**Which of the crystals of space group Pm that contain sulfur has the maximum zone-centre phonon frequency without LO shift we are after**

Among 8 crystals of space group Pm that contain sulfur, I looked for one with a maximum zone-centre phonon frequency without LO shift of 271.6 cm⁻¹, within 4.0 cm⁻¹, calculating one at a time with SevenNet-l3i5 in SevenNet.

I have listed the volume per atom for every candidate below, as known from earlier calculations.

| candidate | volume per atom (Å³) |
|---|---|
| Zn2Pb2Se3S | 27.3 |
| Zr3TiS2O6 | 14.8 |
| Cd3HgSeS3 | 27.4 |
| ZnCd5Se5S | 28.1 |
| Cu4BiAs3S4 | 20.9 |
| MgZn7S8 | 20.6 |
| Zn2Hg2Se3S | 26.2 |
| Zn2Cd2Se3S | 25.9 |

For crystals of space group Pm that contain sulfur, previous results suggest that the volume per atom and the maximum zone-centre phonon frequency without LO shift mostly move in opposite directions. Candidates with a larger volume per atom should therefore have a lower maximum zone-centre phonon frequency without LO shift, and I chose on that basis. Starting with Zn2Hg2Se3S, I got a maximum zone-centre phonon frequency without LO shift of 267.1 cm⁻¹. Since the result was too low, I moved to a crystal with a smaller volume per atom, Zn2Cd2Se3S (25.9 Å³), and got 270.3 cm⁻¹. Since this is within the tolerance, this crystal is the answer, found after two runs.